**Which of the crystals that contain indium has the wanted band gap**

Our goal is a band gap of 1.42 eV, within 0.06 eV, among 10 crystals that contain indium. We run PBEsol in the unnamed code on one candidate at a time.

The table below lists the mean nearest-neighbour distance of each candidate, taken from earlier calculations.

```
candidate       structure  mean nearest-neighbour distance (Å)
In3Ni          Cu3Au type                               3.0236
In2TeS4              I4/m                               2.5215
Al2GaIn3As4P2          P1                               2.4494
Sc2GaInN4          P2_1/m                               2.1940
GaIn3Sb3N              Pm                               2.4085
YAl3In2N6              Cm                               1.9580
GaIn4Sb3As2            Cm                               2.6502
Cs2InTlF6           Fm-3m                               2.3909
InAgPBr              P2/m                               2.6522
Zn3In2               R-3m                               2.6735
```

The choice is guided by what earlier results show for crystals that contain indium: where the mean nearest-neighbour distance is larger, the band gap is mostly smaller. The first candidate is InAgPBr, and its band gap comes out as 0.00 eV. That is too low, so we move to a crystal with a smaller mean nearest-neighbour distance: Cs2InTlF6, at 2.3909 Å. It gives 3.86 eV. Fitting a straight line to the last two results gives a mean nearest-neighbour distance of about 2.5561 Å. The best match left is In2TeS4 (2.5215 Å), which comes out at 1.40 eV. This crystal meets the target of 1.42 eV within the tolerance, so we stop after three runs.